A search of crystals of space group P-6m2 that contain antimony for a given lattice parameter a

Which of 9 crystals of space group P-6m2 that contain antimony has a lattice parameter a of 4.1328 Å, within 0.0300 Å? The lattice parameter a is calculated with vdW-DF-cx in SIESTA, one candidate at a time. For guidance, here is the known mean atomic mass of each candidate:

| candidate | mean atomic mass (u) |
|---|---|
| Cu2AgSb | 89 |
| Sc2AlSb3 | 80 |
| GaBSbN | 54 |
| InBSbN | 65 |
| BSbN2 | 40 |
| Cu2SnSb | 92 |
| InNi2Sb | 88 |
| InCo2Sb | 89 |
| AlBSbN | 43 |

Earlier work on crystals of space group P-6m2 that contain antimony links mean atomic mass to lattice parameter a. A higher mean atomic mass mostly comes with a larger lattice parameter a. The choice of candidates follows this. The first candidate is InBSbN. Its lattice parameter a comes out at 3.6815 Å. The value falls short. A higher mean atomic mass should help, so Cu2SnSb (92 u) is next. It gives 4.2104 Å. Drawing a straight line through the last two points gives a mean atomic mass near 88 u. InNi2Sb, at 88 u, is the nearest remaining choice. It yields 3.9579 Å. The result is below the target, so we pick a crystal with a higher mean atomic mass. This is Cu2AgSb, with 89 u. It yields 4.1273 Å. The result matches the target within the tolerance. The search ends with this crystal after four runs.